Goal: find the biaxial strain in the (001) plane at which the volume per atom of TiRu3O8 (P2/m) reaches 9.96 Å³, within 0.02 Å³. We run GFN1-xTB calculations in tblite. The setup allows runs at -3, -2, -1 and 0 % and at no other settings.

Starting point −1 %. Result: 10.11 Å³. The current value is too high. Because stretching a crystal usually gives it more volume, the search continues with −2 % and gets 10.01 Å³. We continue in the same direction, to −3 %, since the last step falls short. Result: 9.93 Å³. The target of 9.96 Å³ lies between the results for −3 % and −2 %, which are neighbouring settings, but neither result falls within the tolerance. The closest is −3 %, with 9.93 Å³. A straight line between the two results reaches the target at about −2.6 %. The search ends without a match.